At which thickness of a film with (110) faces does the band gap of MgO (rock salt) reach 4.40 eV, within 0.01 eV? We answer this with a series of PBE0@PBE calculations in GPAW. Before these calculations, the structures had been relaxed with PBE. Because the runs could be performed only at 6, 9, 12 and 15 Å, the search for the wanted value is restricted to these settings.

At 6 Å, the initial run gives 4.26 eV.

With the first run at a limit of the range and its value too low, the search could move in one direction only. It turned next to 9 Å, and the result was 4.32 eV.

The previous step moved toward the target without reaching it, so we continue to 12 Å, which yields 4.37 eV.

The last step went the right way but not far enough, so the next run is at 15 Å, further on. It gives 4.40 eV.

This lies within the tolerance, so the search ends here.

For reference, the runs discussed so far are gathered below in the sequence in which they were performed.

```
thickness (Å)  band gap (eV)
6                       4.26
9                       4.32
12                      4.37
15                      4.40
```